Candidates from 11 films that contain bismuth are calculated one by one with PBEsol in GPAW until one has an ionisation energy of 2.8 eV within 0.1 eV.

Previously calculated mean nearest-neighbour distances of the candidates are given in the table below.

| candidate | crystal structure | film | mean nearest-neighbour distance (Å) |
|---|---|---|---|
| InBiTe2(11-20) | R-3m | 4.5 Å | 2.95 |
| Sr4BiSb(100) | I4mm | 5.0 Å | 3.28 |
| Li3Bi(0001) | P6_3/mmc | 16.9 Å | 2.73 |
| NaBiS2(11-20) | R-3m | 6.0 Å | 2.76 |
| K3Na2Bi5S10(11-20) | – | 10 Å, Na at the surface | 2.77 |
| Al3BiSbAs(11-20) | P3m1 | 8.6 Å | 2.57 |
| BiS2(001) | C2/m | 22.0 Å | 2.44 |
| LaBiTeO2(101) | – | 8 Å, La at the surface | 2.45 |
| BiP(11-20) | R3m | 12.2 Å | 2.68 |
| AlBBiAs(11-20) | R3m | 3.9 Å | 2.18 |
| SrZrBi2(11-20) | R-3m | 8.6 Å | 2.99 |

Among films that contain bismuth, a larger mean nearest-neighbour distance has mostly gone with a lower ionisation energy in earlier results. The choice is guided by this.

1. The search begins with BiP(11-20), with an ionisation energy of 4.5 eV.
2. Being too high, the result calls for a larger mean nearest-neighbour distance. Sr4BiSb(100), with 3.28 Å, gives 2.4 eV.
3. Since the result is too low, we turn to a smaller mean nearest-neighbour distance and take SrZrBi2(11-20) (2.99 Å). It gives 3.7 eV.

The search stopped without a match. A mean nearest-neighbour distance between 2.99 Å and 3.28 Å would be expected from the results and the guiding rule, but no candidate left to try falls in that range. The value closest to it was 2.4 eV, obtained for Sr4BiSb(100).